For Zn2Si (antifluorite), we search for the biaxial strain in the (001) plane that brings the mean nearest-neighbour distance to 2.531 Å within 0.001 Å. Each run is an r2SCAN+D4 calculation in VASP 6.6.1. The choice is limited to -2, -1, 0, +1 and +2 %. Runs at other settings are not possible.

A first run at 0 % yields 2.519 Å. The result so far is too low, and stretching a crystal usually moves its atoms apart. On that basis the search continues with +1 %, which returns 2.525 Å.

A straight line through the last two runs reaches the target at about +2.0 %. The nearest available setting is +2 %, which gives 2.531 Å. This is within the tolerance, so the search ends here.